# Finding the biaxial strain in the (001) plane at which Ge3SnSe4 (Pm) reaches a target density

The question addressed is which biaxial strain in the (001) plane gives Ge3SnSe4 (Pm) a density of 5.417 g/cm³ to within 0.010 g/cm³. The answer comes from a series of rev-vdW-DF2 calculations in VASP. No runs can be made between the listed settings, which are -0.75, 0, +0.75 and +1.5 %.

Starting at +0.75 %, the workflow obtains 5.482 g/cm³.

The value obtained so far is too high. Because stretching a crystal usually lowers its density, the search moves to +1.5 %, which gives 5.420 g/cm³. The value is close enough to the target, and the workflow ends the search at this point.